We search among 11 crystals that contain cadmium for one with a shear modulus of 53.0 GPa within 2.0 GPa, computing one candidate after the other with SevenNet-0 in SevenNet 0.13.0. Earlier calculations give the formation energy of each candidate, as the following table lists.

```
candidate        structure  formation energy (eV/atom)
Mg4ZnCdO6             C2/m                      -2.181
Mg3Zn2CdO6              Pm                      -1.965
Th8Cd3Cu              P422                      -0.057
Zn3CdO4              P-43m                      -1.337
Cd4TeSeS2             Amm2                      -0.575
MgZn5Cd2Te8           P3m1                      -0.532
ZnGa4CdO8            F-43m                      -1.726
MgZn2CdS4             P3m1                      -0.895
Cs2CdPbBr3Cl3         Pmmm                      -1.481
GdCd2          cubic Laves                      -0.284
Sc4ZnCdO8            F-43m                      -2.901
```

To choose candidates, we use a trend from earlier results: among crystals that contain cadmium, a higher formation energy mostly comes with a lower shear modulus.

The search begins with MgZn2CdS4 and obtains 22.3 GPa.

Since the value is too low, we choose Mg3Zn2CdO6, with a lower formation energy of -1.965 eV/atom, and obtain 38.5 GPa.

Too low, so we turn to a lower formation energy and pick Sc4ZnCdO8 (-2.901 eV/atom). The result is 54.3 GPa.

The result satisfies the target 53.0 GPa, so the search ends here. It takes three runs.